# In search of the right biaxial strain in the (001) plane: the density of Si3Ge2Sn3C4 (Cm)

Calculations with MACE-MPA-0, performed in MACE, are used to locate the biaxial strain in the (001) plane at which Si3Ge2Sn3C4 (Cm) has a density of 5.24 g/cm³, within 0.01 g/cm³. Within this study, a crystal can be computed at -1.6, -0.8, 0, +0.8 and +1.6 % only.

A first calculation at -1.6 % yields 5.32 g/cm³. It is well established that stretching a crystal usually lowers its density. As the current result was too high, the setting 0 % was the sensible next choice, and it returned 5.24 g/cm³. This meets the target within the tolerance, and two runs were needed in all.